## A target surface energy among films that contain gallium

This search goes through 13 films that contain gallium one at a time, calculating the surface energy with r2SCAN in the unnamed plane-wave code, until one reaches 0.811 J/m² within 0.060 J/m². Previous calculations provide the mean nearest-neighbour distance for every candidate, listed below.

| candidate | crystal structure | film | mean nearest-neighbour distance (Å) |
|---|---|---|---|
| GaIn(110) | CsCl type | 10.0 Å | 3.007 |
| Ga3Sb2P(010) | Imm2 | 12.5 Å | 2.458 |
| Lu2AlGaB8(010) | Amm2 | 9.2 Å | 1.961 |
| ScGa3C3(11-20) | P-6m2 | 5.1 Å | 1.984 |
| AlGaIn2Sb4(010) | Cm | 6.8 Å | 2.707 |
| GaAlAs2(100) | Pmn2_1 | 12.2 Å | 2.437 |
| Ti2GaPt2Sb(110) | I-42d | 8.6 Å | 2.537 |
| GaIn4As5(010) | Imm2 | 10.8 Å | 2.567 |
| TaGaO4(001) | P2/c | 9.9 Å | 1.891 |
| NbGaO4(001) | P2/c | 4.9 Å | 1.855 |
| Ga3In3Sb2As4(010) | Cm | 19.2 Å | 2.542 |
| GaHgSbTe(11-20) | R3m | 4.4 Å | 2.640 |
| GaCuO2(10-10) | R-3m | 5.1 Å | 1.808 |

Among earlier results for films that contain gallium, those with a larger mean nearest-neighbour distance mostly have a lower surface energy, which guides the choice here.

1. For GaCuO2(10-10), the first candidate, the surface energy is 1.468 J/m².
2. That is too high, so next is a crystal with a larger mean nearest-neighbour distance: Lu2AlGaB8(010), at 1.961 Å. It gives 2.847 J/m².
3. For Lu2AlGaB8(010) the value went the wrong way despite the rule of thumb, which shows that the mean nearest-neighbour distance does not decide everything. We carried on. Since the value lies above the target, AlGaIn2Sb4(010) is chosen next for its larger mean nearest-neighbour distance of 2.707 Å. It yields 0.530 J/m².
4. A linear estimate from the last two points suggests a mean nearest-neighbour distance near 2.617 Å. The closest remaining candidate is GaHgSbTe(11-20), at 2.640 Å, giving 0.246 J/m².
5. With GaHgSbTe(11-20) the result drifted away from the target, against expectation from the mean nearest-neighbour distance. So the mean nearest-neighbour distance is not all that counts, and we went on. Since the value falls short, we chose Ga3Sb2P(010), with a smaller mean nearest-neighbour distance of 2.458 Å, and obtained 0.555 J/m².
6. A straight line through the last two results puts the target at a mean nearest-neighbour distance of about 2.307 Å. Of those left, GaAlAs2(100) comes nearest (2.437 Å), and it gives 0.790 J/m².

This meets the target of 0.811 J/m², so it is the crystal in question.